## The lattice parameter c of SiO2 (I-42d) as a function of share of Si replaced by Ti

The aim is the share of Si replaced by Ti that brings the lattice parameter c of SiO2 (I-42d) to 7.96 Å within 0.05 Å. The calculations use SevenNet-0 in SevenNet 0.13.0. Calculations are available only at 0, 25, 50, 75 and 100 %.

We begin at 100 %, which gives 8.41 Å. At the extreme setting the first result was too high, which leaves settings on one side only. The next run, at 75 %, gave 8.23 Å.

The direction was correct but the step too small. The run at 25 %, beyond the last one, yields 7.75 Å. Drawing a straight line through the last two results gives about 47 % for the target. At 50 %, the nearest setting available, the result is 7.94 Å. This result lies within the tolerance, which ends the search after four runs.